Search among crystals that contain nickel for a given Debye temperature

The question is which of 8 crystals that contain nickel reaches a Debye temperature of 393.8 K, with a tolerance of 6.0 K. Candidates are calculated individually with r2SCAN in VASP 6.6.1.

The candidates and their known mean atomic mass are as follows.

| candidate | structure | mean atomic mass (u) |
|---|---|---|
| Ni3Si | Cu3Au type | 51.0 |
| ZrNiSn | half-Heusler | 89.5 |
| Co3Ni | Cu3Au type | 58.9 |
| ScNi | CsCl type | 51.8 |
| NiIr3Si8 | Pm-3m | 71.7 |
| Ni3Sn | Cu3Au type | 73.7 |
| NiPd2Sn | P4/mmm | 97.6 |
| InNiSn | half-Heusler | 97.4 |

The candidates are crystals that contain nickel. For such crystals that contain nickel, earlier results link a higher mean atomic mass with a lower Debye temperature in most cases. The choice relies on this link. Starting with Co3Ni, the result is 476.6 K. Above target. Next is Ni3Sn, chosen for its higher mean atomic mass (73.7 u), with the result 427.0 K. The value exceeds the target, so the search moves to a higher mean atomic mass. ZrNiSn, at 89.5 u, gives 397.7 K. With this result the target of 393.8 K is met, and the search stops after three runs.